The biaxial strain in the (0001) plane at which SiO2 (P3_221) reaches a target density

The aim was to find the biaxial strain in the (0001) plane that brings the density of SiO2 (P3_221) to 2.53 g/cm³, within 0.01 g/cm³. The calculations used PBE in VASP. Calculations are available only at -2.4, -1.2, 0, +1.2 and +2.4 %.

The first run, at 0 %, gave 2.48 g/cm³. So far the result is too low. It is known that stretching a crystal usually lowers its density. The search therefore moves to -1.2 %. There the value is 2.53 g/cm³. This lies within the tolerance of the target value. No further runs are needed.